Goal: find the biaxial strain in the (111) plane that gives WS3 (ReO3 type) a volume per atom of 24.9 Å³, to within 0.1 Å³. Method: r2SCAN in VASP. Only -2.4, -1.2, 0, +1.2 and +2.4 % can be used as settings.

We start at 0 %. The result is 25.4 Å³. We try -2.4 % next, because the value is too high and stretching a crystal usually gives it more volume. The run gives 24.9 Å³. That is close enough to 24.9 Å³. We stop here.